**Share of Be replaced by Mg needed for a given volume per atom in BeO (wurtzite)**

Calculations with PBE, run in Quantum ESPRESSO, were used to find the share of Be replaced by Mg that brings the volume per atom of BeO (wurtzite) to 9.0 Å³, allowing a deviation of 0.2 Å³. Calculations for this entry are available only at 0, 25, 50, 75 and 100 %.

Starting at 25 %, the calculation gives 8.3 Å³.

The value lies below the target. With only one point it is unclear in which direction to move, so the next run is at 50 %. It gives 9.5 Å³. No available setting reaches the target of 9.0 Å³ within the tolerance. It falls between the results of the neighbours 25 % and 50 %, of which 50 %, with 9.5 Å³, is the closer. Joining the two results with a straight line puts the target at approximately 40 %.